**Finding the share of Pt replaced by Pd that gives TiPt3Si3Ge (Pm) a chosen lattice parameter b**

At which share of Pt replaced by Pd does the lattice parameter b of TiPt3Si3Ge (Pm) come to 3.55 Å, within 0.01 Å? The following runs with PET-OMAD-S in UPET 0.3.1 settle this. The workflow can run calculations only at 0, 33.3, 66.7 and 100 %.

At 66.7 %, the first calculation gives 3.33 Å.

The value is too low. With only one run we cannot tell the direction, so we try 33.3 % next and get 3.53 Å.

The result moved toward the target without reaching it, so the next run goes further, to 0 %, and gives 3.55 Å.

With that, the target is reached within the tolerance and the workflow stops.

The table below lists every run described above, in the order in which it was made.

| share replaced (%) | b (Å) |
|---|---|
| 66.7 | 3.33 |
| 33.3 | 3.53 |
| 0 | 3.55 |